At what strain along [1-100] under uniaxial stress does Ga3In3AsP5 (P3m1) reach a density of 4.587 g/cm³, to within 0.005 g/cm³? Calculations with PET-MAD-S 1.6 in UPET answer this. Only the settings -2, -1, 0, +1 and +2 % are available for runs.

The search begins with a run at 0 %, giving 4.635 g/cm³. The value so far is too high. Since stretching a crystal usually lowers its density, the next run moves to +2 %, which gives 4.588 g/cm³. That is close enough to the target of 4.587 g/cm³, and the search stops after two runs.